Goal: a density of 7.7 g/cm³ (within 0.2 g/cm³) for TaVN2 (P-6), reached by changing the share of Ta replaced by Nb. Calculations were done with PET-OMat-S in UPET. The possible settings were 0, 33.3, 66.7 and 100 %, and runs were restricted to these.

We started at 33.3 %, which gave 9.0 g/cm³. The value was above the target. Since the direction was not yet known, we tried 0 % next and got 10.2 g/cm³.

Drawing a straight line through the last two results put the target near 69 %. The closest setting we could use was 66.7 %. It gave 7.8 g/cm³. That result met the target of 7.7 g/cm³, and no further runs were made.